For GaP (wurtzite), at which share of P replaced by N does the lattice parameter a come to 3.2169 Å within 0.0300 Å? This is settled by PET-OMat-S calculations in UPET 0.3.1. The set-up allows 0, 16.7, 66.7, 83.3 and 100 % only, so any answer has to come from one of these.

A first calculation at 0 % comes out at 3.8848 Å. Value too high on the first run, at the limit of the range. With only one side left to try, 16.7 % is the obvious next step. It returns 3.7685 Å. Drawing a straight line through the last two points puts the target near 96 %. We run the nearest available setting, 100 %, and get 3.2186 Å. Inside the tolerance, so no further runs are needed. Three runs in all.